The aim was to find the biaxial strain in the (100) plane for which the strain normal to the plane of HfTeSe (C2/m) equals 0.9 % to within 0.1 %. To this end, rVV10 calculations were run with the unnamed code. Runs are available at -1.5, -0.75, +0.75 and +1.5 % only.

Initially, +1.5 % was used, and −0.9 % was obtained. So far the result is too low. It is known that a crystal that is stretched in a plane usually gets thinner across it. Accordingly, −0.75 % is chosen as the next setting, and 0.4 % is obtained. A straight line through the last two runs reaches the target at about −1.62 %. The nearest available setting, −1.5 %, was used next and gave 0.9 %. The tolerance is met, and the search is concluded with three runs in total.